Among 10 crystals that contain indium, which reaches a formation energy of -1.126 eV/atom to within 0.050 eV/atom? Calculations with VASP 6.6.1 at the PBE level, one crystal at a time, decide it.

The mean atomic mass is already known for all candidates:

```
candidate	structure	mean atomic mass (u)
GaInP2	R3m	61.62
Al2Ga3InAs6	P3m1	68.96
Ca3InCo3	Pm	58.84
Li2AlInW4O16	C2	47.79
Ti2InN	P6_3/mmc	56.14
Al5InAsP5	R3	39.96
Sc4AlIn2N7	R3m	38.18
GaInAsP	Pm	72.61
InNiSb	Pna2_1	98.42
GaIn10Pb	C2	118.76
```

Following earlier results for crystals that contain indium, in which a higher mean atomic mass mostly came with a higher formation energy, the choice is made accordingly.

First up is InNiSb: -0.084 eV/atom.

Since the value is too high, we pick GaInP2 with its lower mean atomic mass (61.62 u) and obtain -0.292 eV/atom.

Too high. Next is Sc4AlIn2N7, with the lower mean atomic mass of 38.18 u, giving -1.111 eV/atom.

This lies close enough to the target of -1.126 eV/atom, which makes this crystal the answer.